## Crystals that contain lead: selection by density of states near the Fermi level

Target: a density of states near the Fermi level of 0.39 states/eV per atom, within 0.01 states/eV per atom, among 10 crystals that contain lead. Each candidate is calculated separately with rev-vdW-DF2 in Quantum ESPRESSO 7.5. The mean atomic mass of each candidate is already known:

```
candidate         mean atomic mass (u)
CdPbPCl (P3m1)                      97
Si2SnPbC2 (P3m1)                    68
GePbC (P-3m1)                       97
Ge2PbC3 (P3m1)                      65
CdPbSbCl (P3m1)                    119
ZnPbBiBr (P-6m2)                   140
TiPbTeO2 (Pmm2)                     83
SiPb2C (Pmm2)                      114
CdPbAsCl (P3m1)                    107
Pb3SeC (P3m1)                      143
```

Trend for crystals that contain lead from earlier results: higher mean atomic mass, mostly higher density of states near the Fermi level. The search follows this trend.

CdPbSbCl is taken first. Result: 0.36 states/eV per atom. Since the result falls short of the target, the search turns to ZnPbBiBr, whose mean atomic mass is higher, at 140 u. Its result is 0.29 states/eV per atom. The rule fails for ZnPbBiBr, whose result is further from the target. The mean atomic mass is not all that counts. Since the result falls short of the target, the search turns to Pb3SeC, whose mean atomic mass is higher, at 143 u. Its result is 0.39 states/eV per atom. This crystal satisfies the tolerance for the target value 0.39 states/eV per atom, which ends the search after three runs.